The task is to find the strain along [1-100] under uniaxial stress at which SiC (R3m) has a volume per atom of 10.16 Å³, within 0.02 Å³. The runs use HSE06 in the unnamed code. Only the following settings are available: -3, -1.5, 0, +1.5 and +3 %.

At +3 %, the first run gives 10.50 Å³.

Because stretching a crystal usually gives it more volume and the current value is too high, the next setting to try is 0 %. This yields 10.28 Å³.

The last two runs define a straight line. It hits the target near -1.6 %. The run at -1.5 %, the nearest setting, gives 10.17 Å³.

This lies within the tolerance. The search ends.